The aim of this search is to identify, among 13 crystals of 5 elements, one whose shear modulus equals 73.5 GPa to within 3.0 GPa. Each candidate was calculated individually with SevenNet at the SevenNet-0 level. For reference, the values of formation energy obtained in earlier calculations are summarised below for all candidates.

| candidate | formation energy (eV/atom) |
|---|---|
| YScTaNbO8 (C2) | -3.140 |
| NaLiMgC2O6 (R3) | -1.958 |
| NaTa2Ag3Sb2O12 (R3) | -1.651 |
| Sc2GaSbTe5Se (Pm) | -0.778 |
| BaHfSnPbO6 (P4/mmm) | -2.407 |
| Al2In2Sb2PN (P3m1) | -0.087 |
| BaSrZrTiO6 (Pmmm) | -3.186 |
| Al2Ga3InAs4N2 (Cm) | -0.249 |
| Ti4V4Mn4FeCo3 (I4mm) | -0.345 |
| ScBiSb2Te3Se3 (Pm) | -0.539 |
| Ga2CuAgTeSe3 (P1) | -0.419 |
| Li8H6BrClO6 (Pm) | -1.638 |
| BaSrHfTiO6 (Cm) | -3.280 |

The choice of the next candidate draws on earlier results for crystals of 5 elements, in which a higher formation energy was mostly accompanied by a lower shear modulus.

We began with Sc2GaSbTe5Se, obtaining a shear modulus of 6.2 GPa. The result is under the target, so we moved to BaSrHfTiO6, a crystal with a lower formation energy (-3.280 eV/atom). Its value is 76.2 GPa. Its value matches the target of 73.5 GPa within the tolerance, so this is the crystal being looked for.